Using the unnamed code with r2SCAN+rVV10, candidates from 12 point defects in crystals that contain aluminium are calculated one by one until one has a substitution energy of 8.197 eV within 0.300 eV.

Listed below is the change in volume per atom for each candidate, taken from earlier calculations.

```
candidate   crystal structure                      defect  change in volume (%)
CaAl2Ni3               P6/mmm  Zr-doped, cell of 36 atoms                -1.425
ScAlGaInO6                 R3  Zn-doped, cell of 40 atoms                 1.306
ThAl2             cubic Laves  Ge-doped, cell of 24 atoms                -0.311
AlGa5P3N3                P3m1   O-doped, cell of 36 atoms                 2.146
AlGa3O6                    R3  Sn-doped, cell of 40 atoms                 2.799
MnAl12                   Im-3  Co-doped, cell of 52 atoms                -0.052
ZnAl2O4                spinel  As-doped, cell of 28 atoms                 3.565
LaAlO3                   R-3c  As-doped, cell of 40 atoms                 3.577
AlGa7Se5S3               P3m1  Ge-doped, cell of 48 atoms                 0.384
AlPO4                     I-4  Ge-doped, cell of 30 atoms                 0.403
Al2WMo5                 P-4m2  Mn-doped, cell of 32 atoms                -1.024
MgAl2O4                  Cmcm  Ni-doped, cell of 70 atoms                 0.177
```

For point defects in crystals that contain aluminium, a larger change in volume per atom has mostly gone with a higher substitution energy in earlier results. The choice is guided by that. The first candidate is Ge-doped ThAl2, and its substitution energy comes out as -0.026 eV. With the value too low, As-doped LaAlO3 is tried next for its larger change in volume per atom of 3.577 %. Result: 8.149 eV. This crystal is the one sought, matching 8.197 eV. The search ends after two runs.